This entry follows a search among 8 crystals that contain boron for a density of 3.682 g/cm³, to within 0.200 g/cm³. Each candidate was calculated in turn with PBEsol in Quantum ESPRESSO 7.5. Below are the candidates with their mean atomic mass, a property known in advance.

| candidate | structure | mean atomic mass (u) |
|---|---|---|
| ScAl2BN4 | Pm | 20.7 |
| Mo5SiB2 | I4/mcm | 66.2 |
| AlInB6N8 | Cm | 19.9 |
| SrAl2B2S7 | R32 | 32.3 |
| FeCoNi2B2 | Fmm2 | 42.3 |
| Mn2InB2 | Cmmm | 49.3 |
| Al2GaB3N6 | P31m | 20.0 |
| FeNiB2 | Amm2 | 34.0 |

Within crystals that contain boron, the mean atomic mass and the density have mostly risen together in earlier results: a higher mean atomic mass, a higher density. That helps decide where to look. Starting with SrAl2B2S7, the calculated density is 2.040 g/cm³. Since the value is too low, the next candidate should have a higher mean atomic mass. That is Mn2InB2, at 49.3 u, and it yields 8.048 g/cm³. A straight-line estimate through the last two results lands at a mean atomic mass of about 36.9 u. Since FeNiB2, at 34.0 u, is closest among the rest, it was run next and gave 7.292 g/cm³. The search aimed at 3.682 g/cm³ and ends here without a hit. The results so far, together with the rule used to choose candidates, put the mean atomic mass of the wanted crystal between 32.3 u and 34.0 u. No untried candidate lies in that window. Of the crystals computed, SrAl2B2S7 came closest, with 2.040 g/cm³.